Here we search for one setting. What biaxial strain in the (110) plane brings the mean nearest-neighbour distance of InP (zinc blende) to 2.5476 Å? We accept any result within 0.0020 Å. The runs use VASP 6.6.1 with r2SCAN0. Keep in mind that we cannot pick any setting we like. Runs exist for -2, -1, 0, +1 and +2 % and nothing else.

Our starting point is 0 %. There the value is 2.5412 Å. So far the value is too low. Since stretching a crystal usually moves its atoms apart, the search moves to +2 %. That run gives 2.5543 Å. A linear estimate from the last two runs puts the target near +1.0 %. We take the closest setting we have, +1 %. The result is 2.5476 Å. This is within the tolerance, and the search ends. In total we made three runs.

The runs above are summarised below. Read the table from top to bottom to follow the order of work.

```
strain (%)	mean nearest-neighbour distance (Å)
0	2.5412
2	2.5543
1	2.5476
```